We look for the share of Sb replaced by As that gives ScSb (rock salt) a density of 5.65 g/cm³, to within 0.03 g/cm³. Each run is a PBEsol calculation in VASP. We may pick from 0, 25, 50, 75 and 100 %. No other setting can be run.

The search begins at 50 %, with a result of 5.34 g/cm³.

Too low, then. With one run, the direction is not yet clear. We try 0 % next and get 5.65 g/cm³. It meets the tolerance. In total the search took two runs.